### Picking out one of the crystals of space group P4/mmm by its formation energy

The task here is to pick out, from 15 crystals of space group P4/mmm, one with a formation energy of -1.9714 eV/atom to within 0.0900 eV/atom. The formation energy is calculated one crystal after another, using PBEsol in VASP. Known mean atomic mass for all candidates:

| candidate | mean atomic mass (u) |
|---|---|
| LiGaTe2 | 83 |
| NbMoCN | 54 |
| BaTaAsO2 | 85 |
| NbAlRh2 | 81 |
| CrW3O12 | 50 |
| BaSrTiNbO6 | 46 |
| BaAlS2F | 49 |
| Ta3As5 | 115 |
| ZnSnSe2 | 86 |
| TiNbCo6 | 62 |
| Fe5Cu4Pt | 73 |
| AuAs3 | 105 |
| Ti2CuIr | 88 |
| FeNi5PdRe | 80 |
| MgZr2P3Cl | 48 |

For crystals of space group P4/mmm, previous results show the formation energy is mostly higher where the mean atomic mass is higher. We use this to pick the next candidate. First candidate: BaAlS2F. Its formation energy comes out at -2.0769 eV/atom. Too low. Going to a higher mean atomic mass, I picked CrW3O12 (50 u), which gives -1.9345 eV/atom. This crystal fits the target of -1.9714 eV/atom. The search ends here.